Here the aim is to adjust the thickness of a hydrogen-capped film with (100) faces until the ionisation energy of Ge (P4_32_12) comes within 0.020 eV of 5.364 eV. Each run is a calculation with r2SCAN in GPAW. In the present case, a calculation can be run at 5.9, 8.9, 11.9 and 14.8 Å only.

We begin at 11.9 Å and obtain 5.083 eV.

We are below the target, and from one result we cannot yet tell the direction. We therefore calculate at 14.8 Å as well, with the result 5.043 eV.

The last step went the wrong way, so we turn to the other side and try 8.9 Å. This gives 5.141 eV.

The direction was correct, but the target has not yet been reached. Continuing to 5.9 Å, we obtain 5.351 eV.

Since this value is close enough to the target of 5.364 eV, the search is complete. It took four runs.

All of the calculations described above are gathered below, listed in the order in which they were made.

\begin{tabular}{lr}
\hline
thickness (Å) & ionisation energy (eV) \\
\hline
11.9 & 5.083 \\
14.8 & 5.043 \\
8.9 & 5.141 \\
5.9 & 5.351 \\
\hline
\end{tabular}